**Finding the share of S replaced by Se that gives ZnS (rock salt) the density we want**

Which share of S replaced by Se gives ZnS (rock salt) a density of 5.242 g/cm³, to within 0.070 g/cm³? We find out by calculating with HSE06 in the unnamed code. The settings we can actually compute are 0, 16.7, 50, 83.3 and 100 %, and that is the full list.

We begin with 100 %, which gives 6.325 g/cm³. Starting at an end of the range, we get a value that is too high. That leaves one direction to search in. 50 % comes next and gives 5.669 g/cm³. A straight line through the last two runs hits the target at about 17 %. The nearest setting we can use is 16.7 %, and it gives 5.201 g/cm³. That is within the tolerance, so we stop here after three runs.